At which strain along [010] under uniaxial stress does the volume per atom of CdSnO2 (Pmn2_1) reach 15.625 Å³, within 0.010 Å³? This is answered by calculations with r2SCAN+rVV10 in VASP 6.6.1. Calculations are available only at the following settings: -0.75, 0, +0.75 and +1.5 %.

The first run, at 0 %, gives 15.449 Å³.

The value so far is too low. Since stretching a crystal usually gives it more volume, the next run moves to +1.5 %, which gives 15.619 Å³. The result lies close enough to the target of 15.625 Å³, and the search stops after two runs.